The search covers 8 crystals that contain tellurium, with a band gap of 0.99 eV, within 0.04 eV, as the aim. One candidate at a time is calculated with HSE06+D3 in VASP.

For all candidates, the mean atomic mass is known in advance:

| candidate | mean atomic mass (u) |
|---|---|
| PTeH2C8F3 (P-1) | 21 |
| Sb2TeSe2 (R3m) | 106 |
| In2TeSe (P3m1) | 109 |
| Sb2Te2Se (P-1) | 116 |
| Sn4TeS7 (P3m1) | 69 |
| As2Te2S (R-3m) | 87 |
| In2Bi2Te3S3 (Pm) | 113 |
| Ga2Te5 (C2/m) | 111 |

Among crystals that contain tellurium, a higher mean atomic mass has mostly come with a smaller band gap in earlier results, which guides the selection.

Starting with Sb2Te2Se, the result is 0.42 eV. Since the result is too low, Sn4TeS7 is taken next, with its lower mean atomic mass of 69 u. It gives 1.54 eV. A linear estimate from the last two results places the target near a mean atomic mass of 92 u. The closest remaining candidate is As2Te2S (87 u), which gives 1.01 eV. This crystal matches the target, and the search ends here.